This page records a search for the thickness of a film with (11-20) faces that brings the ionisation energy of Ga2AsP (P3m1) to 5.594 eV (tolerance 0.020 eV), using HSE06@PBE as implemented in GPAW 26.7.0. All calculations start from structures relaxed with PBEsol. Only the following settings can be computed: 3.9, 5.9, 7.8 and 9.8 Å.

The value obtained at 7.8 Å, the starting point, is 5.700 eV. A second run at 3.9 Å is needed to find the direction, since the value so far is too high. It returns 6.071 eV.

As the previous step moved away from the target, the search turns to 9.8 Å, on the opposite side. The result is 5.598 eV. As this lies within the tolerance around the target value, 5.594 eV, the search stops here after three runs.

The following table gives all runs described above, in the order in which they were made.

```
thickness (Å)  ionisation energy (eV)
7.8                             5.700
3.9                             6.071
9.8                             5.598
```